**Crystals with the rock-salt structure: looking for a given minimum direct gap**

The task is to find which of 13 crystals with the rock-salt structure has a minimum direct gap of 2.761 eV, within 0.200 eV. We calculate the minimum direct gap for one candidate at a time with WC in FLEUR. Structure relaxation was done beforehand, using r2SCAN. We already know the mean atomic mass of all candidates. Here it is:

| candidate | mean atomic mass (u) |
|---|---|
| NaF | 21 |
| PbSe | 143 |
| LiCl | 21 |
| CaO | 28 |
| KCl | 37 |
| GaN | 42 |
| AgCl | 72 |
| AlN | 20 |
| PbS | 120 |
| SrTe | 108 |
| PbTe | 167 |
| ZnO | 41 |
| LiBr | 43 |

We can use a trend from earlier results here. For crystals with the rock-salt structure, those with a higher mean atomic mass mostly have a smaller minimum direct gap. The search begins with LiBr. Its minimum direct gap is 4.796 eV. That is too high, so we move to a crystal with a higher mean atomic mass: SrTe, at 108 u. It gives 2.413 eV. Since the result is too low, the next candidate should have a lower mean atomic mass. We take AgCl (72 u) and get 2.838 eV. Its value is close enough to 2.761 eV, which makes it the crystal we wanted. The search took three runs.